### Searching films that contain gallium for a given electron affinity

Among 11 films that contain gallium, I looked for one with an electron affinity of 3.1 eV, within 0.1 eV, calculating one at a time with PBE0@PBE in GPAW 26.7.0. Before these calculations, I relaxed the structures with PBEsol. The table below collects the band gap of the candidates from earlier calculations.

```
candidate            crystal structure                     film  band gap (eV)
Ga3SbAs2(100)                     Imm2                    6.2 Å          1.360
CsGaSe3(010)                    P2_1/c                    6.4 Å          3.768
Ga3AsP2(010)                        Cm                   17.5 Å          2.285
Al3GaO6(11-20)                     R-3                    9.7 Å          5.688
Ga5As2P3(110)                        –  10 Å, As at the surface          2.054
GaAs(10-10)                   wurtzite                   13.9 Å          2.120
Ga5In3As2N10(11-20)                  –   8 Å, As at the surface          2.753
Al3GaP4(010)                        Cm                    3.9 Å          3.639
GaInP2(110)                     Pmn2_1                    7.1 Å          2.164
GaAgSe2(110)                     I-42d                    6.3 Å          2.927
GaN(110)                   zinc blende                    9.6 Å          3.514
```

The guide here was a trend from earlier results for films that contain gallium, in which a larger band gap mostly comes with a smaller electron affinity.

Starting with Ga5As2P3(110), I got an electron affinity of 3.7 eV. Too high, so I picked GaAgSe2(110), whose band gap of 2.927 eV is larger. Its result was 3.9 eV. Contrary to the rule of thumb, GaAgSe2(110) ended up further from the target, so other things besides the band gap matter too. With the result too high, CsGaSe3(010) came next because of its larger band gap (3.768 eV). It gave 1.6 eV. Going by a straight line through the last two results, a band gap of about 3.220 eV should hit the target. That made GaN(110), with 3.514 eV, the next choice, and it gave 3.5 eV. That is too high, so the next candidate needed a larger band gap: Al3GaP4(010), with 3.639 eV. It gave 3.2 eV. That puts it within the tolerance, so I stopped the search with this crystal.